Which of 14 crystals of space group P4/mmm that contain palladium has a Young's modulus of 141.86 GPa, within 6.00 GPa? To answer this, the Young's modulus is calculated for one candidate at a time with MACE-MPA-0 in MACE 0.3.16.

Earlier calculations give the volume per atom of each candidate, as listed below.

```
candidate   volume per atom (Å³)
BaPdO2                      16.7
CuPdIr4                     16.9
TiCdPd2                     17.0
Fe9NiPd2                    12.6
MgGa6Pd                     19.0
V3Zn8Pd                     14.3
Y3Zn2Pd                     22.5
MnFeNi5Pd                   12.0
NiPdSn4                     22.5
Fe4Co3Pd                    12.3
AuPd                        16.8
NaGa6Pd                     19.9
Co2PdRuSi8                  14.2
MnNi6Pd5                    13.1
```

Previous results show a trend within crystals of space group P4/mmm that contain palladium: a larger volume per atom mostly goes with a lower Young's modulus. The search uses this to choose.

The search starts with Y3Zn2Pd, whose Young's modulus is found to be 82.01 GPa.

This is too low, so a crystal with a smaller volume per atom comes next: MgGa6Pd, whose volume per atom is 19.0 Å³. It gives 20.72 GPa.

The rule of thumb fails for MgGa6Pd, whose result moved away from the target, indicating that the volume per atom does not account for everything. More candidates follow. Because the last result is too low, Fe4Co3Pd is chosen next for its smaller volume per atom, 12.3 Å³. It yields 196.94 GPa.

Joining the last two results by a straight line gives a volume per atom of roughly 14.4 Å³ for the target. With a volume per atom of 14.3 Å³, V3Zn8Pd is the closest of those left, and its result is 145.45 GPa.

This crystal is therefore the one sought, and the search ends.